On the biaxial strain in the (0001) plane required for a given mean nearest-neighbour distance of WMo3Se3S5 (P3m1)

For WMo3Se3S5 (P3m1), the biaxial strain in the (0001) plane is sought at which the mean nearest-neighbour distance comes to 2.440 Å, within 0.001 Å. Each run is a calculation with PBE+D3(BJ) in VASP. The set of settings at which calculations were possible is limited to -1.6, -0.8, 0, +0.8 and +1.6 %.

The first calculation, at 0 %, gives 2.434 Å.

At this stage the result is too low. It is known that stretching a crystal usually moves its atoms apart, and the search therefore moves to +0.8 %. This setting gives 2.440 Å. This lies within the tolerance around the target of 2.440 Å, and the search ends after two runs.